## Adjusting biaxial strain in the (0001) plane to set the strain normal to the plane of Sc2GaInO6 (P-3m1)

The question was at which biaxial strain in the (0001) plane the strain normal to the plane of Sc2GaInO6 (P-3m1) reached -0.67 %, within 0.10 %. It was answered with PBEsol calculations in ABINIT. Runs were available for -2, -1, +1 and +2 %, and only for these.

The search began at -2 %, which gave 1.24 %.

The value so far was too high. Because a crystal that is stretched in a plane usually gets thinner across it, the next run used +1 %, which gave -0.66 %. This lay close enough to -0.67 %, and the search was ended after two runs.